Identification of a crystal with a specified mean nearest-neighbour distance among crystals of space group Pnma

The aim is to identify which of 14 crystals of space group Pnma has a mean nearest-neighbour distance of 2.8270 Å, within 0.0400 Å. The mean nearest-neighbour distance is calculated for one candidate at a time with PBEsol in VASP 6.6.1. For guidance, the mean atomic mass of every candidate, known in advance, is tabulated below.

| candidate | mean atomic mass (u) |
|---|---|
| Ag2HIO | 71.93 |
| TiSiGe | 49.53 |
| YPt | 141.99 |
| MgNi2P | 43.17 |
| LiFePO4 | 22.54 |
| ZrAs2 | 80.36 |
| PdB | 58.62 |
| FePO4 | 25.14 |
| AlInTe2 | 99.25 |
| Mo3C | 74.97 |
| Rh2P | 78.93 |
| LiMgPO4 | 18.03 |
| HfMoC | 95.48 |
| Sr3AsN | 70.36 |

Among crystals of space group Pnma, a higher mean atomic mass has mostly been found together with a larger mean nearest-neighbour distance in earlier results, and the search is guided accordingly.

1. Rh2P was calculated first and yielded 2.2852 Å.
2. To bring the value up, the next pick had a higher mean atomic mass. It was AlInTe2, whose mean atomic mass was 99.25 u, and the result was 2.7545 Å.
3. Being below the target, the result points to a higher mean atomic mass. For YPt (mean atomic mass 141.99 u), the calculation gave 2.8542 Å.

This crystal reproduces 2.8270 Å within the tolerance and is therefore the one that was looked for.